We want to find, among 9 crystals that contain calcium, a crystal with a linear thermal expansion coefficient at 300 K of 17.53 ×10⁻⁶/K, allowing 0.20 ×10⁻⁶/K either way. The linear thermal expansion coefficient at 300 K is calculated one candidate after another with r2SCAN in VASP 6.6.1. The table below lists, for each candidate, the formation energy obtained in earlier calculations.

| candidate | structure | formation energy (eV/atom) |
|---|---|---|
| CaCl2 | Pnnm | -2.72 |
| Ca5Se4S | Immm | -2.34 |
| CaCd3F8 | Pm-3m | -2.93 |
| Ca3PbF8 | Pm-3m | -3.82 |
| CaPb3F8 | Pm-3m | -2.99 |
| Ca3CdF8 | Pm-3m | -3.82 |
| CaF2 | Pnma | -4.23 |
| CaHgO2 | R-3m | -1.92 |
| CaH2 | Pnma | -0.67 |

For crystals that contain calcium, earlier results indicate that formation energy and linear thermal expansion coefficient at 300 K mostly run against each other. A higher formation energy tends to mean a smaller value of linear thermal expansion coefficient at 300 K, and we let this steer the search. We start with CaF2, for which the calculation gives 18.52 ×10⁻⁶/K. The value lies above the target, so the next candidate should have a higher formation energy. We take Ca3PbF8, with -3.82 eV/atom, and obtain 17.57 ×10⁻⁶/K. This is the crystal we were looking for, and it took two runs to find it.